This section traces a search for the biaxial strain in the (0001) plane at which the minimum direct gap of WTeS (P-3m1) equals 2.781 eV, within 0.005 eV, based on PBE0 calculations performed in PySCF 2.15.1. The structures used here had previously been relaxed with PBE+D3(BJ). No settings other than -2.25, -1.5, -0.75 and 0 % were considered in the runs.

We begin at −2.25 %, where the calculation yields 2.675 eV. Starting from an end setting, the search obtained a value below the target, so only settings on the opposite side remain under consideration. Of these, −0.75 % is taken next and gives 2.757 eV. A linear estimate from the last two results places the target near −0.31 %. We therefore run at 0 %, the closest available setting, and obtain 2.781 eV. That result is close enough to the target, so no further runs are needed. In total the search took three runs.